**Search over pressure for a chosen density of Sb (R-3m)**

The question is which pressure brings the density of Sb (R-3m) to 7.35 g/cm³, within 0.09 g/cm³. Each run uses r2SCAN+rVV10 in the unnamed code. The search is limited to runs at -2, -1, 0, 0.3, 0.7, 1.5, 3, 5, 7.5 and 10 GPa.

At 0 GPa, the result is 6.59 g/cm³. The value so far is too low. Since pressure raises the density, the next run uses 1.5 GPa, which gives 6.84 g/cm³. The last two runs, joined by a straight line, point to about 4.56 GPa. 5 GPa is the closest available and gives 7.29 g/cm³. That is close enough to 7.35 g/cm³, within tolerance, so no further run is made.

Table of runs, in order of execution:

```
pressure (GPa)  density (g/cm³)
0                          6.59
1.5                        6.84
5                          7.29
```